Using r2SCAN in VASP 6.6.1, we look for the biaxial strain in the (001) plane at which ZrHfTa2Si4 (Pmm2) reaches a density of 8.93 g/cm³, allowing 0.01 g/cm³ either way. The available settings are 0, +1, +2 and +3 %, and no others can be run.

The first run, at 0 %, gives 9.15 g/cm³. Given that stretching a crystal usually lowers its density, and with the last value too high, the search moves on to +1 %. That run gives 9.09 g/cm³. A linear estimate based on the last two runs lands at about +3.7 %. The run at the nearest setting, +3 %, gives 8.93 g/cm³. This falls inside the tolerance, so the search is finished.